### Matching a target defect formation energy within point defects in crystals that contain titanium

The question is which of 13 point defects in crystals that contain titanium reaches a defect formation energy of 0.9 eV, within 0.2 eV. Each candidate is calculated in turn, with PBEsol in VASP 6.6.1. Known values of maximum shift of a host atom from earlier calculations are given in the table for each candidate.

```
candidate    crystal structure                                                defect  max. shift of a host atom (Å)
Ti2SnPb3O9                  Pm            Pb vacancy (site 2 of 3), cell of 29 atoms                           0.58
ZrHf2TiO8                   Pm     Zr-on-Hf antisite (site 2 of 2), cell of 24 atoms                           0.02
HfTiGe2O8                 Immm   O vacancy (next to 2 Ge and 1 Ti), cell of 35 atoms                           0.21
Ti4CN3                    Cmmm             N vacancy (site 2 of 2), cell of 31 atoms                           0.08
TiAl2                 I4_1/amd  Al vacancy (next to 8 Al and 4 Ti), cell of 23 atoms                           0.08
ZrTi3O8                     Cm             O vacancy (site 2 of 8), cell of 35 atoms                           0.27
TiTaAl4                   Imma                          Ti vacancy, cell of 23 atoms                           0.06
Hf3TiN4                  Pm-3m                          Hf vacancy, cell of 31 atoms                           0.09
Ti8C5                     R-3m             C vacancy (site 2 of 3), cell of 25 atoms                           0.05
Ti2AlMo                Heusler                   Mo-on-Ti antisite, cell of 32 atoms                           0.04
Ti3Al5                    Pmmm     Ti-on-Al antisite (site 1 of 4), cell of 32 atoms                           0.04
TiTa2NbAl12               Pmmm     Ta-on-Al antisite (site 2 of 6), cell of 32 atoms                           0.06
HfTiO4                   I-4m2                          Ti vacancy, cell of 29 atoms                           0.83
```

Among point defects in crystals that contain titanium, a larger maximum shift of a host atom mostly goes with a higher defect formation energy, according to earlier results. We use this to choose the next candidate.

First candidate: the C vacancy in Ti8C5. Its defect formation energy comes out at −0.3 eV. This is too low. The next choice is the Hf vacancy in Hf3TiN4, whose maximum shift of a host atom is larger, at 0.09 Å. It gives 3.2 eV. Too high. So the next candidate has a smaller maximum shift of a host atom. This is the Ta-on-Al antisite in TiTa2NbAl12, at 0.06 Å. Result: 1.0 eV. It meets the target of 0.9 eV within the tolerance. The search stops after three runs.